For Cd4As2S (P3m1), the biaxial strain in the (0001) plane was sought at which the density equalled 5.500 g/cm³ to within 0.010 g/cm³. The density was calculated with PBEsol using the unnamed plane-wave code. No settings other than -3, -2, -1 and 0 % could be used for the runs.

Starting at 0 %, the calculation gave a value of 5.258 g/cm³. The current value was too low, and because stretching a crystal usually lowers its density, the search turned to the side this implied. At -2 % the result was 5.419 g/cm³. A straight line through the last two results reached the target at about -3.0 %. The nearest available setting was -3 %, which gave 5.498 g/cm³. This value satisfied the tolerance set for the target, and the search finished after three runs in total.

Every run mentioned above appears in the following table, arranged in the order of execution.

| strain (%) | density (g/cm³) |
|---|---|
| 0 | 5.258 |
| -2 | 5.419 |
| -3 | 5.498 |